### Finding the biaxial strain in the (0001) plane at which ZnCdSeS (P3m1) reaches a target volume per atom

For ZnCdSeS (P3m1), which biaxial strain in the (0001) plane brings the volume per atom to 25.13 Å³? We accept a result within 0.04 Å³. Calculations are done with CHGNet 0.3.0, using the chgnet package. The setting is limited to a fixed set. It can take -1, 0, +1 and +2 %, and nothing in between.

Starting at 0 % gives 24.91 Å³.

So far the value is too low. Physics helps here: stretching a crystal usually gives it more volume. The next run therefore uses +2 % and gives 25.41 Å³.

The last two runs define a straight line. It meets the target at roughly +0.9 %. At +1 %, the nearest setting, we get 25.15 Å³.

The tolerance is met, and no further run is needed.